The biaxial strain in the (001) plane at which the mean nearest-neighbour distance of Fe3OsB4 (Pm) attains 1.9670 Å, to within 0.0010 Å, is to be determined. For this purpose, calculations are carried out with PBE using VASP. The settings open to calculation are restricted to -1, 0, +1 and +2 %.

A first calculation is made at 0 %, giving 1.9757 Å.

Because the current result is too high and stretching a crystal usually moves its atoms apart, the search proceeds to -1 %. The value found there is 1.9667 Å.

At -1 %, a value of 1.9667 Å is obtained, which meets the target. In all, two runs were required.